Which of 9 films that contain selenium reaches a work function of 4.942 eV, within 0.050 eV? To answer this, I computed the work function of one candidate at a time with PBEsol in the unnamed plane-wave code.

The mean nearest-neighbour distance of every candidate is known from earlier calculations and is given in the following table.

| candidate | crystal structure | film | mean nearest-neighbour distance (Å) |
|---|---|---|---|
| Ga2AgAsSe2(100) | I-4m2 | 8.0 Å | 2.43 |
| Ni5P8Se2(001) | – | 14 Å, Se at the surface | 2.21 |
| PtTeSe(010) | Cm | 5.9 Å | 2.51 |
| Cs2NbCuSe4(100) | Fddd | 7.1 Å | 2.65 |
| AgSbSe(010) | Pnma | 10.7 Å | 2.56 |
| Sc5As4Se(110) | I4/m | 12.1 Å | 2.60 |
| Co3Se4(001) | C2/m | 5.3 Å | 2.18 |
| Cu4SeO(110) | P-43m | 9.9 Å | 1.97 |
| FeAsSe(001) | P2_1/c | 10.8 Å | 2.27 |

I chose candidates using a trend seen in earlier results for films that contain selenium: those with a larger mean nearest-neighbour distance mostly have a smaller work function. My first calculation was for Ga2AgAsSe2(100), giving 4.592 eV. With the result too low, I selected FeAsSe(001), which has a smaller mean nearest-neighbour distance of 2.27 Å. It yielded 4.952 eV. This matches the target of 4.942 eV within the tolerance, so the search ended here after two runs.